For VNi4Mo (C2/m), the share of Ni replaced by Co is sought that gives a lattice parameter c of 4.4212 Å to within 0.0020 Å. Each setting is evaluated with PBE in VASP 6.6.1. Runs can be carried out at 0, 25, 50, 75 and 100 %, and at no other settings.

For the first run, at 100 %, the value obtained is 4.3996 Å. Because the opening run at the extreme end of the range already produced a value below the target, the search could move in one direction only. At 75 % the result was 4.4080 Å.

A straight line through the last two runs reaches the target at about 36 %. The nearest available setting is 25 %, which gives 4.4217 Å. Since the target of 4.4212 Å is met within the tolerance, the search stops here.